Finding the biaxial strain in the (0001) plane that gives ZnO (wurtzite) its target elastic constant C12

This part of the work searches over biaxial strain in the (0001) plane for ZnO (wurtzite) until its elastic constant C12 matches 120.7 GPa to within 1.0 GPa, using PBEsol calculations in Quantum ESPRESSO 7.5. We can carry out the calculations at 0, +1.2, +2.4 and +3.6 %, and at no other settings.

First up is the run at 0 %, which gives 126.7 GPa. A value that is too high from the very end of the range narrows things down to one side. Our next run therefore used +1.2 %, and it returned 120.3 GPa. We are now within the tolerance of the target, so no further runs are needed. In total the search took two runs. An interpolation between the runs puts the setting for exactly 120.7 GPa at about +1.12 %.